**Searching over the biaxial strain in the (110) plane for a wanted mean nearest-neighbour distance in SrTe (rock salt)**

At which biaxial strain in the (110) plane does the mean nearest-neighbour distance of SrTe (rock salt) reach 3.317 Å, within 0.003 Å? Calculations with PBEsol in GPAW should answer this. The available settings are -1.2, 0, +1.2 and +2.4 %, and no others.

We start at −1.2 % and get 3.265 Å. We are too low at the moment. Since stretching a crystal usually moves its atoms apart, +1.2 % is the sensible next step. It comes out at 3.311 Å. That was the right way, though not far enough. A run further on, at +2.4 %, gives 3.318 Å. That is within the tolerance, so the search stops here. By interpolation between the runs, the exact target of 3.317 Å would lie at about +2.23 %.